Which biaxial strain in the (001) plane gives ZnIn2Se4 (I-4) the wanted maximum zone-centre phonon frequency without LO shift

The maximum zone-centre phonon frequency without LO shift of ZnIn2Se4 (I-4) was to be brought to 209.70 cm⁻¹, within 0.80 cm⁻¹, by choosing the biaxial strain in the (001) plane. Each run used PBEsol in the unnamed plane-wave code. Runs were possible only at -2, -1, 0, +1 and +2 %.

Run 1 was made at -2 % and gave 223.36 cm⁻¹. Since the opening run sat at the edge of the available settings and came out too high, only one direction was left to search. -1 % followed and returned 219.54 cm⁻¹. A straight line through the last two runs reached the target at about +1.6 %. The nearest available setting, +2 %, gave 207.90 cm⁻¹. The runs at -1 % and +2 % fell on either side of the target. A run at +1 %, between the two, gave 211.81 cm⁻¹. Results for the neighbouring settings +1 % and +2 % fell on either side of 209.70 cm⁻¹, both outside the tolerance, so no setting was found. Interpolating linearly gave about +1.5 %. The closest run was +2 %, with 207.90 cm⁻¹.